The question is this. At which biaxial strain in the (001) plane does the in-plane stress of SnF4 (I4/mmm) reach -2.1 GPa, within 0.5 GPa? We answer it with calculations using PET-OMAD-S+D3(BJ) in UPET 0.3.1. Only a fixed set of settings can be run: -1.6, -0.8, +0.8 and +1.6 %.

At +0.8 %, the starting point, the value comes out as 2.2 GPa.

Here the result is too high. Since more stretching needs more tensile stress, we can tell where to look rather than guess. The next run uses -1.6 %, and it yields -5.0 GPa.

Drawing a straight line through the last two results, we expect the target near -0.63 %. We run at -0.8 %, the closest setting available, and obtain -2.4 GPa.

That is close enough to -2.1 GPa, and we can stop here.